The task is to find, among 11 crystals of space group I4/mmm that contain oxygen, a crystal with a minimum direct gap of 1.040 eV. The tolerance is 0.040 eV. The calculations use PBEsol in GPAW, one candidate at a time. We already have the volume per atom of each candidate from earlier calculations. The values are as follows.

```
candidate  volume per atom (Å³)
NaAgO                     16.97
Ba2GeO4                   14.75
Ba2TiO4                   15.10
Sr4Sb2O                   29.77
Zr2N2O                    17.40
CsAgO                     26.33
Ba3SeO2                   26.90
NaCuO                     14.98
Ca4Bi2O                   25.88
KCuO                      19.26
RbCuO                     21.39
```

Within crystals of space group I4/mmm that contain oxygen, crystals with a larger volume per atom mostly show a smaller minimum direct gap. This comes from earlier results. It guides which candidate we try.

The first candidate is KCuO. Its minimum direct gap comes out at 1.386 eV.

The value is too high. We therefore choose a crystal with a larger volume per atom. That crystal is RbCuO, with 21.39 Å³. It gives 1.183 eV.

The result is too high. The search moves to a larger volume per atom. The next candidate is Ca4Bi2O, at 25.88 Å³. It yields 1.059 eV.

This crystal meets the target within the tolerance. No further candidates are needed.